**Choosing the biaxial strain in the (001) plane for a target density in CoNi2Sn6 (I4/mmm)**

The task is to find the biaxial strain in the (001) plane at which the density of CoNi2Sn6 (I4/mmm) reaches 8.70 g/cm³, within 0.01 g/cm³. We answer this with LDA calculations in SIESTA. Runs can only be done at the following settings: -2.4, -1.6, -0.8 and 0 %.

Starting at 0 %, we obtain 8.53 g/cm³.

The result so far is too low. Since stretching a crystal usually lowers its density, the next run uses -0.8 %, which gives 8.61 g/cm³.

From the last two runs, a linear estimate puts the target at roughly -1.70 %. We run at -1.6 %, as close as we can get, and obtain 8.69 g/cm³.

That falls within the tolerance, so the search is finished.